Calculations with PBEsol+SOC in VASP 6.6.1 are performed on one candidate at a time to find which of 10 crystals that contain nickel has a maximum atomic spin moment of 0.66 μB, within 0.08 μB. The calculations were carried out on structures that had already been relaxed with PBEsol.

For each candidate, the density of states near the Fermi level obtained in earlier calculations is given in the table below.

```
candidate          DOS within 0.2 eV of the Fermi level (states/eV per atom)
Ni2Pt (CdI2 type)                                                        1.6
MnGaNi2 (I4/mmm)                                                         0.5
CoNi2 (P-3m1)                                                            1.2
Co2NiAg (P4/mmm)                                                         1.4
FeCo2Ni (P4/mmm)                                                         0.9
MnGaNiRh (Pmmm)                                                          0.4
SrMnNiAs2 (I-4m2)                                                        0.6
SrVNiAs2 (I-4m2)                                                         0.5
Co6NiPd (Pmm2)                                                           1.0
CoNi (WC type)                                                           1.0
```

Among crystals that contain nickel, a higher density of states near the Fermi level has been found in earlier results to go mostly with a smaller maximum atomic spin moment, and the selection was guided accordingly.

1. The first candidate is SrVNiAs2, for which a maximum atomic spin moment of 1.09 μB is obtained.
2. The value is too high, and SrMnNiAs2, having a higher density of states near the Fermi level of 0.6 states/eV per atom, is therefore examined. It gives 2.88 μB.
3. Contrary to expectation, the calculation of SrMnNiAs2 moves the result away from the target. The density of states near the Fermi level is thus not all that counts, and the search is continued. To lower the result, a crystal with a higher density of states near the Fermi level is selected: Ni2Pt (1.6 states/eV per atom). Its calculation yields 0.70 μB.

The target of 0.66 μB is reached within the tolerance, and the search was completed after three runs with this crystal.